At which biaxial strain in the (111) plane does W (bcc) have a basal-plane product of resistivity and mean free path of 7.107 ×10⁻¹⁶ Ω m², within 0.020 ×10⁻¹⁶ Ω m²? The calculations below, done with LDA in VASP 6.6.1, answer this. Settings other than -2, -1, +1 and +2 % cannot be run.

I started at -1 %, which gives 7.150 ×10⁻¹⁶ Ω m². This is above the target, and the direction is not yet known. A second run at +2 % gives 7.914 ×10⁻¹⁶ Ω m². The last step went the wrong way, so the next run is at -2 %, on the other side. It gives 7.093 ×10⁻¹⁶ Ω m². That is close enough to 7.107 ×10⁻¹⁶ Ω m², so no further runs are needed. By interpolation, the exact target of 7.107 ×10⁻¹⁶ Ω m² lies at about -1.75 %.